The goal is a band gap of 3.370 eV, within 0.100 eV. We test 10 crystals of space group C2/m that contain oxygen one by one, using PBE+D3 in CP2K. Earlier calculations give the volume per atom of each candidate:

<table>
<tr><th>candidate</th><th>volume per atom (Å³)</th></tr>
<tr><td>Lu2AlGaO6</td><td>11.168</td></tr>
<tr><td>Bi4PIO4</td><td>20.563</td></tr>
<tr><td>Bi4PBrO4</td><td>19.832</td></tr>
<tr><td>In2Si2O7</td><td>12.326</td></tr>
<tr><td>Li2AlGaO4</td><td>8.525</td></tr>
<tr><td>ZnSnO3</td><td>13.177</td></tr>
<tr><td>Bi4PClO4</td><td>19.416</td></tr>
<tr><td>Cd2As2O7</td><td>14.265</td></tr>
<tr><td>La2LuAlO6</td><td>12.865</td></tr>
<tr><td>ZnCd3O4</td><td>12.646</td></tr>
</table>

This trend holds for crystals of space group C2/m that contain oxygen in earlier results: a larger volume per atom mostly means a smaller band gap. It guides the next choice.

The first candidate is Cd2As2O7. Its band gap comes out at 1.493 eV.

Below the target, the search moves to a smaller volume per atom and takes Li2AlGaO4 (8.525 Å³). This gives 4.611 eV.

A straight line through the last two results puts the target at a volume per atom of about 10.810 Å³. Of the remaining candidates, Lu2AlGaO6 comes nearest, at 11.168 Å³. It gives 3.330 eV.

It meets the target within the tolerance. The search ends after three runs.